The question is which of 11 crystals that contain tin has a density of 6.8 g/cm³, within 0.2 g/cm³. I calculate the density with PBE in VASP 6.6.1, one candidate at a time.

Here is the known mean atomic mass of every candidate.

```
candidate  structure  mean atomic mass (u)
Nb2SnB2O      P4/mmm                  57.0
Nb3Sn         I4/mmm                  99.4
CdSnO2          P3m1                  65.8
SnPb2O3       P6/mmm                  96.9
Sn3C           Im-3m                  92.0
SiSnTeSe3     P4/mmm                  85.2
Sn3TeS2       I4/mmm                  91.3
Ge2Sn3          Fmmm                 100.3
K4Sn           Im-3m                  55.0
Si3Sn2         I-43m                  64.3
Ga2SnO4       P6_322                  46.0
```

I let earlier results for crystals that contain tin guide the choice. In those, the density is mostly higher where the mean atomic mass is higher.

For Nb2SnB2O, the first candidate, the density comes out at 5.4 g/cm³.

The value is too low. Next is CdSnO2, with a higher mean atomic mass of 65.8 u, and it gives 6.4 g/cm³.

The result falls short, so a crystal with a higher mean atomic mass comes next. For SiSnTeSe3 (85.2 u) I get 4.7 g/cm³.

The result for SiSnTeSe3 moves away from the target, against the rule of thumb, so the mean atomic mass is not all that counts. Since the result lies below the target, I pick Nb3Sn, whose mean atomic mass is higher at 99.4 u. It gives 8.7 g/cm³.

From the last two results, a straight line gives about 92.7 u for the mean atomic mass. I take Sn3C (92.0 u), the nearest candidate left, and get 6.7 g/cm³.

It falls within the tolerance, so this crystal is the one, found after five runs.